The c-axis phonon-limited resistivity at 300 K of Y2C (R-3m) is to be brought to 80.94 μΩ cm, within 2.00 μΩ cm, by choosing the biaxial strain in the (0001) plane. PBEsol calculations in the unnamed plane-wave code are used. Runs can be made at -3, -2, -1 and 0 % only.

The first run, at 0 %, gives 104.68 μΩ cm. A result that is too high at an extreme setting leaves settings on one side only. The search therefore continued with -2 %. This run gave 82.25 μΩ cm. The value is within the tolerance of the target, so the search stopped.